## Screening crystals that contain cobalt by volume per atom

There are 14 crystals that contain cobalt to choose from, and the goal is a volume per atom of 12.09 Å³ within 0.20 Å³. Candidates are calculated in turn with MACE-MPA-0 in MACE.

Every candidate has a known mean atomic mass, shown in the following table.

| candidate | structure | mean atomic mass (u) |
|---|---|---|
| CoNiSiGe | Pmc2_1 | 55 |
| MnFeCo9Pt | P3m1 | 70 |
| ZnCo3Au3Pd | P4mm | 117 |
| Zn2Co6SeC | P4/mmm | 58 |
| CoCuPtMo9 | P4mm | 98 |
| TiNbAl2Co2Pt2 | Pmmm | 88 |
| ZrCo5NiSi6 | Cmm2 | 47 |
| CoCu | P-6m2 | 61 |
| HfCo3Si4 | Pm | 58 |
| CoPtSeS | P-6m2 | 91 |
| CoNiPt2Si2 | R3m | 94 |
| Sc4CoIr7 | C2/m | 132 |
| CoNiGe2 | Pmc2_1 | 66 |
| Co2NiRu | P3m1 | 69 |

Among crystals that contain cobalt, a higher mean atomic mass has mostly gone with a larger volume per atom in earlier results, so the next candidate is chosen accordingly.

1. First up is CoCuPtMo9. Its volume per atom comes out at 14.91 Å³.
2. To bring the value down, the next candidate has a lower mean atomic mass: CoNiSiGe (55 u). The result is 12.63 Å³.
3. The result is above the target, so I moved to a crystal with a lower mean atomic mass, namely ZrCo5NiSi6 at 47 u. It gives 12.06 Å³.

That is within the tolerance, so this crystal is the one being looked for.